The aim was to identify, among 10 crystals of three elements, a crystal whose minimum direct gap equals 2.71 eV to within 0.08 eV. Calculations at the PBEsol level were run with GPAW for one candidate at a time. The mean nearest-neighbour distance of each candidate is known from earlier calculations and is listed below.

```
candidate  structure  mean nearest-neighbour distance (Å)
Zn3CdTe4          Pm                               2.6422
BeCd2S3         P3m1                               2.3064
Zn2BeS3         P3m1                               2.2067
KGaF4          I-4m2                               1.9796
LaAlO3         P-3m1                               2.1226
Cs3AuTe     P6_3/mmc                               3.6678
MgZn4S5          I-4                               2.3334
HfTiS4            Pc                               2.4316
Zn4S3O            Cm                               2.1502
LiAgCl2          R3m                               2.4074
```

In earlier results for crystals of three elements, candidates with a larger mean nearest-neighbour distance mostly showed a smaller minimum direct gap. The search is directed accordingly. A first calculation for KGaF4 gave 4.89 eV. The value exceeds the target. Accordingly, Zn3CdTe4, whose mean nearest-neighbour distance is larger at 2.6422 Å, was calculated next and yielded 0.99 eV. Drawing a straight line through the previous two results pointed to a mean nearest-neighbour distance of about 2.3500 Å. Among those left, MgZn4S5 (2.3334 Å) was closest. Its result was 2.31 eV. A linear estimate from the last two results indicated a mean nearest-neighbour distance of about 2.2398 Å. The nearest remaining candidate, Zn2BeS3 (2.2067 Å), yielded 2.74 eV. The target of 2.71 eV is thus met within the tolerance, and the search is concluded after four runs.